We want a lattice parameter a of 5.6994 Å for HfNiSi (half-Heusler), within 0.0080 Å. The setting to change is the pressure. All runs are r2SCAN calculations in VASP 6.6.1. Only a fixed set of settings can be used. These are 0, 4, 8 and 16 GPa.

We begin with 0 GPa and obtain 5.7419 Å. With the value too high, and knowing that pressure usually shortens the lattice parameters, we choose 4 GPa. This run gives 5.6984 Å. That is within the tolerance, so the search stops here. Between the runs, the exact value 5.6994 Å lies at about 3.91 GPa.